The aim is to find the strain along [1-100] under uniaxial stress at which the density of ZnSe (P6_3mc) equals 5.402 g/cm³ to within 0.005 g/cm³. Calculations were performed with PBEsol in Quantum ESPRESSO 7.5. The computed settings are restricted to -1.5, 0, +1.5 and +3 %.

The initial calculation at 0 % yields 5.373 g/cm³. The result is too low. The side of the next step is fixed by the fact that stretching a crystal usually lowers its density, and the run at −1.5 % gave 5.405 g/cm³. This is within the tolerance, and the search ends after two runs. Exactly 5.402 g/cm³ is expected at about −1.36 %, as interpolated between the runs.